Among 8 films with (110) faces that contain chlorine, we search for one whose surface energy is 0.04 J/m² within 0.01 J/m². The candidates are calculated one by one with PET-OMAD-S, using UPET.

From earlier calculations, the mean nearest-neighbour distance of each candidate is already known. The values are listed below.

| candidate | crystal structure | film | mean nearest-neighbour distance (Å) |
|---|---|---|---|
| KCl(110) | CsCl type | 7.9 Å | 3.2044 |
| Li3ICl2(110) | I4/mmm | 11.0 Å | 2.5084 |
| BaCl2(110) | fluorite | 12.9 Å | 3.0755 |
| Na2BrCl(110) | P4/mmm | 11.5 Å | 2.8344 |
| CuCl(110) | zinc blende | 9.4 Å | 2.2416 |
| AgCl(110) | rock salt | 9.6 Å | 2.6540 |
| CsCl(110) | CsCl type | 17.3 Å | 3.4838 |
| LiAgCl2(110) | P4/mmm | 8.0 Å | 2.5788 |

Earlier results for films with (110) faces that contain chlorine show that those with a larger mean nearest-neighbour distance mostly also have a higher surface energy. We used this to guide the choice of candidates.

First we calculate Na2BrCl(110) and obtain 0.14 J/m².

The result is above the target. We therefore pick Li3ICl2(110), whose mean nearest-neighbour distance is smaller at 2.5084 Å, and obtain 0.03 J/m².

This crystal therefore meets the requirement, which completes the search after two runs.